In this example, the pressure is sought at which the minimum direct gap of ZrHf2TiS8 (P-42m) reaches 0.490 eV, within 0.006 eV. The question is answered by calculations with LDA in VASP 6.6.1. Runs are restricted to a fixed set of settings, namely 0, 2.5, 5, 7.5 and 10 GPa.

The first run is made at 0 GPa, and a value of 0.539 eV is obtained. A value that is too high was found at the first setting, which lies at the edge of the available range. All remaining candidates are on one side of it. 5 GPa is therefore chosen, and the result is 0.477 eV.

Since the target falls between the values found at 0 GPa and 5 GPa, a setting between them is chosen next: 2.5 GPa. This gives 0.508 eV. Settings 2.5 GPa and 5 GPa are neighbours, and their results enclose the target, 0.490 eV. Neither of them is close enough, so the search ends without a match. The best result, 0.477 eV, is given by 5 GPa. By linear interpolation, the target would be reached at about 4.0 GPa.